Which of 12 crystals of space group Cm that contain nitrogen has a formation energy of -0.286 eV/atom, within 0.060 eV/atom? To find out, I calculated the formation energy for one candidate at a time. I used PBEsol in the unnamed code.

The next table shows one value per candidate. It is the volume per atom, taken from earlier calculations.

\begin{tabular}{lr}
\hline
candidate & volume per atom (Å³) \\
\hline
HfGe5N4O6 & 11.277 \\
Y2ScGa2InN6 & 12.065 \\
ScGa2BN4 & 10.530 \\
AlGa2InAs3N & 20.542 \\
Hf2Ti3VN6 & 9.981 \\
Hf2Ti3TaN6 & 10.255 \\
TiTaN2 & 12.366 \\
ZrHf5CN5 & 11.620 \\
Ta5WN6 & 11.122 \\
Hf2Ti3NbN6 & 10.263 \\
Hf2Ti3MoN6 & 10.150 \\
In5AsP2N2 & 21.326 \\
\hline
\end{tabular}

Among crystals of space group Cm that contain nitrogen, a larger volume per atom mostly goes with a higher formation energy. This is known from earlier results. It helps us choose the next candidate.

The first candidate is ZrHf5CN5. Its formation energy comes out as -1.767 eV/atom.

This result is too low. So the next candidate should have a larger volume per atom. I chose In5AsP2N2, with a volume per atom of 21.326 Å³. It gives -0.014 eV/atom.

From the last two results, a straight line points to a volume per atom near 19.820 Å³. Among those left, AlGa2InAs3N has the closest value, 20.542 Å³. The calculation gives -0.252 eV/atom.

The result lies within the tolerance. This crystal is the answer, found after three runs.